### A beginner's guide to choosing among crystals that contain carbon by density

Our question: among 9 crystals that contain carbon, which one has a density of 3.287 g/cm³, to within 0.200 g/cm³? Each candidate is calculated separately with PBE in VASP 6.6.1.

Each candidate's mean atomic mass is known in advance and appears in the table.

```
candidate,structure,mean atomic mass (u)
Si2C3,R-3m,18
Nb3RuC,Pm-3m,78
SmNiC2,Amm2,58
K3C,P6/mmm,32
YbC2,I4/mmm,66
ZnC2,I4/mmm,30
BaMoC2,P4/mmm,64
Rb2AuPtC6N6,Fm-3m,45
W2C3,P1,81
```

Earlier results for crystals that contain carbon show that those with a higher mean atomic mass mostly have a higher density. We can use this to guide our choice.

1. Our first calculation is for BaMoC2, with a result of 4.397 g/cm³.
2. Too high. The next candidate should have a lower mean atomic mass, so we take SmNiC2, at 58 u, and get 7.319 g/cm³.
3. The rule of thumb did not hold for SmNiC2, whose result moved away from the target. Other things besides the mean atomic mass play a role, so the search goes on. We are above the target, so we go to K3C, whose mean atomic mass of 32 u is lower. This gives 1.046 g/cm³.
4. A linear estimate from the last two results suggests a mean atomic mass of about 41 u. Among the crystals still left, Rb2AuPtC6N6 is nearest, at 45 u. Its result is 3.156 g/cm³.

This is within the tolerance of the target, so this crystal is the one we were looking for.